## Setting the mean nearest-neighbour distance of PtS2 (single layer) by way of the share of S replaced by Se

We look for the share of S replaced by Se that brings the mean nearest-neighbour distance of PtS2 (single layer) to 2.458 Å (tolerance 0.004 Å), calculating with SevenNet-l3i5 in SevenNet. Keep in mind that runs are restricted to 0, 37.5, 62.5, 75 and 100 %.

We start at 0 % and get 2.403 Å. We started at the end of the range, and the result came out too low. That leaves settings on one side only. Next is 62.5 %, which gives 2.450 Å. The linear estimate from the last two runs is about 73 %. The closest available setting is 75 %, and it gives 2.470 Å. This search comes up empty. The results for 62.5 % and 75 %, which are next to each other, bracket 2.458 Å, but neither is within the tolerance. 62.5 % gets closest, at 2.450 Å. A straight line between them crosses the target at roughly 68 %.